A target density of states near the Fermi level among crystals of space group P4/mmm

The question now is which of 12 crystals of space group P4/mmm has a density of states near the Fermi level of 0.19 states/eV per atom, to within 0.03 states/eV per atom. I calculate the density of states near the Fermi level with RPBE in Elk, one candidate at a time. These values rest on structures that had already been relaxed, using PBE rather than the present method.

For every candidate the mean atomic mass is known in advance, as the following table shows.

| candidate | mean atomic mass (u) |
|---|---|
| Ti6PdPt | 73.59 |
| Al2NiRh | 53.89 |
| NbGaCo2 | 70.12 |
| GaInTeSe | 97.78 |
| TiNbCo2 | 64.66 |
| Ta6PdPt | 173.40 |
| Nb6PdPt | 107.37 |
| CdCuO2 | 51.99 |
| CaCuO2 | 33.91 |
| PdPtW6 | 175.57 |
| GaAgTeSe | 96.04 |
| NbAlCo2 | 59.44 |

Within crystals of space group P4/mmm, earlier results point to a trend: the mean atomic mass and the density of states near the Fermi level mostly increase together. I choose the next candidate with this in mind. My first choice is GaAgTeSe, with a result of 0.43 states/eV per atom. Too high, then. I move to NbGaCo2, whose mean atomic mass is lower at 70.12 u, and get 0.74 states/eV per atom. The result for NbGaCo2 moved away from the target, against the rule of thumb, so the mean atomic mass is not all that matters. I carry on with the search. Since the value lies above the target, I choose a crystal with a lower mean atomic mass. This is CdCuO2 (51.99 u), which gives 0.19 states/eV per atom. The result lies within the tolerance of the target, which makes this the crystal I wanted.